Among 12 crystals that contain boron, I looked for one with a minimum optical phonon frequency of 179.9 cm⁻¹, give or take 10.0 cm⁻¹. Each candidate was calculated separately with PET-OMat-S in UPET 0.3.1.

Earlier calculations give the following bulk modulus for the candidates:

| candidate | structure | bulk modulus (GPa) |
|---|---|---|
| MnCoB | Pnma | 210.06 |
| B5SbAs3P | R3m | 124.16 |
| MnWB8 | P2/m | 238.28 |
| Al3BSbP3 | P3m1 | 75.69 |
| CoPtB2 | P2_1/m | 250.02 |
| Ti4BS2N | P-3m1 | 162.03 |
| AlB3N4 | Amm2 | 295.94 |
| NbRuB | P-62m | 260.68 |
| AlB3Bi2As2 | Cm | 76.46 |
| B4PN3 | P-43m | 281.01 |
| GaB3Sb2AsP | Pm | 91.97 |
| MoB2 | P6_3/mmc | 308.35 |

For crystals that contain boron, earlier results suggest that those with a higher bulk modulus mostly have a higher minimum optical phonon frequency too. That helps narrow down which candidate to try.

1. The first candidate is B5SbAs3P, and its minimum optical phonon frequency comes out at 82.5 cm⁻¹.
2. That's below the target. Next is MnCoB, whose bulk modulus is higher at 210.06 GPa, and it gives 181.5 cm⁻¹.

It's within the tolerance, so this is the one. Total: two runs.